Here it is shown how the biaxial strain in the (110) plane can be found at which the mean nearest-neighbour distance of MgO (rock salt) equals 2.1045 Å to within 0.0010 Å. Each run is a calculation with LDA in VASP 6.6.1. For this question, the settings at which runs can be carried out are 0, +1.2, +2.4 and +3.6 %, and no others.

A value of 2.0805 Å is found in the first run, which is made at 0 %.
So far the result is too low. It is known that stretching a crystal usually moves its atoms apart. Accordingly, +2.4 % is tried next, and 2.0962 Å is obtained.
By a linear estimate through the last two points, about +3.7 % would be needed. The run is therefore made at +3.6 %, the nearest available setting, and gives 2.1049 Å.
The target is therefore met within the tolerance, and the search ends here after three runs.